### Which biaxial strain in the (001) plane gives GaP (zinc blende) the desired volume per atom

Target: a volume per atom of 20.5 Å³ for GaP (zinc blende), within 0.1 Å³. Setting: biaxial strain in the (001) plane. Method: PET-OMAD-S in UPET 0.3.1. Calculations are available only at -2.4, -1.2, 0, +1.2 and +2.4 %.

The search begins at 0 %, with a result of 20.1 Å³. The current result is too low. It is known that stretching a crystal usually gives it more volume. The search therefore moves to +2.4 %, which gives 20.6 Å³. The result lies within the tolerance. The search ends after two runs. An interpolation between the runs places exactly 20.5 Å³ at about +1.92 %.